At which strain along [0001] under uniaxial stress does the volume per atom of Co2Ni2CuPd (P3m1) come to 11.95 Å³, within 0.01 Å³? This is determined with PBE in VASP 6.6.1. Calculations are available only at -2, -1, 0, +1 and +2 %.

The first run, at 0 %, gives 11.97 Å³. -2 % is chosen next because the value is too high and stretching a crystal usually gives it more volume. It gives 11.85 Å³. The results at -2 % and 0 % bracket the target. A run at -1 %, between the two, gives 11.91 Å³. Between the neighbouring settings -1 % and 0 % the result passes the target of 11.95 Å³, yet neither run is within tolerance. The nearest result is 11.97 Å³, from 0 %. Interpolating linearly gives about -0.3 % for the target.